To find the biaxial strain in the (0001) plane that gives TiS2 (CdI2 type) a volume per atom of 17.526 Å³ (within 0.020 Å³), I ran SIESTA with LDA at several settings. We can only run it at 0, +0.5, +1 and +1.5 %.

I started at 0 %. That gave 17.384 Å³. The value is too low. From physics, stretching a crystal usually gives it more volume. So the next run uses +1 %. The result is 17.660 Å³. A linear estimate from the last two runs puts the target near +0.51 %. I used +0.5 %, the closest setting available. The result was 17.517 Å³. This lies within the tolerance of the target. The search took three runs.